The band gap of Na3SbSe4 (I-43m) is to be brought to 0.686 eV, within 0.007 eV. The required biaxial strain in the (001) plane is found by runs with PBEsol, done in CP2K. Calculations can be carried out at -2.4, -1.2, 0, +1.2 and +2.4 %, and at no other settings.

The starting point is 0 %. There, 0.655 eV is found. This is too low. From one run, the direction is not known. So a second run is made at +2.4 %. It gives 0.685 eV. This is within the tolerance, and the search ends.